Among 11 crystals with the rock-salt structure, one with a minimum direct gap of 4.554 eV, within 0.200 eV, is sought. The minimum direct gap is obtained with r2SCAN in the unnamed plane-wave code, one candidate per run. Known values of mean atomic mass for all candidates are listed here.

```
candidate  mean atomic mass (u)
ScN                          29
MgS                          28
SrS                          60
RbH                          43
YN                           51
SrSe                         83
LiF                          13
SrO                          52
TlBr                        142
KH                           20
KCl                          37
```

The candidates are crystals with the rock-salt structure. For such crystals with the rock-salt structure, earlier results link a higher mean atomic mass with a smaller minimum direct gap in most cases. The choice relies on this link.

The first candidate is TlBr, with a minimum direct gap of 2.509 eV.

Below target. Next is SrSe, chosen for its lower mean atomic mass (83 u), with the result 3.249 eV.

Since the value is below the target, a crystal with a lower mean atomic mass is chosen next. This is SrS (60 u), which gives 3.396 eV.

The result is too low, so the next candidate has a lower mean atomic mass: RbH, at 43 u. It gives 3.323 eV.

Contrary to the expected trend, RbH moved the value away from the target. The mean atomic mass is therefore not the only factor, and the search goes on. To bring the value up, MgS is calculated next, with a lower mean atomic mass of 28 u. It yields 4.642 eV.

The result matches the target of 4.554 eV within the tolerance, so this crystal is the one sought.